**Screening of crystals of four elements by effective hole mass**

Among 10 crystals of four elements, a crystal with an effective hole mass of 0.5 mₑ, to within 0.1 mₑ, was sought. Candidates were calculated one after another with PBEsol, using CP2K 2026.2. The crystal structures had been relaxed beforehand with PBE. The following table records the band gap of the candidates, taken from calculations made earlier.

| candidate | band gap (eV) |
|---|---|
| YAl3B2N6 (P3m1) | 2.2 |
| Zn4CdSeS4 (R3m) | 0.5 |
| NaLuTi2O6 (Amm2) | 2.4 |
| LaLuTa2O8 (P2) | 4.0 |
| Li2GeSeS2 (Cc) | 1.8 |
| KSn4P3O12 (R3c) | 3.7 |
| Sr3HfTi2O9 (P4/mmm) | 1.7 |
| Al3In3As2P4 (Cm) | 1.1 |
| SiGeSn2O8 (C2/m) | 0.9 |
| Mg2TiSiO6 (R3) | 3.3 |

The choice of candidates was guided by earlier results for crystals of four elements, in which the effective hole mass was mostly larger where the band gap was larger.

1. The first calculation, for NaLuTi2O6, yielded 1.6 mₑ.
2. The value lay above the target, so the search moved to a smaller band gap. For Al3In3As2P4, with 1.1 eV, the calculation gave 0.2 mₑ.
3. A linear estimate based on the last two results gave a band gap of about 1.4 eV. The candidate Sr3HfTi2O9, with 1.7 eV, was closest and resulted in 1.4 mₑ.

After three runs, the search was closed without a result. The rule that guided it, applied to the values already obtained, called for a band gap between 1.1 eV and 1.7 eV. No candidate that remained untried fell within these bounds, and the nearest value found was 0.2 mₑ, for Al3In3As2P4.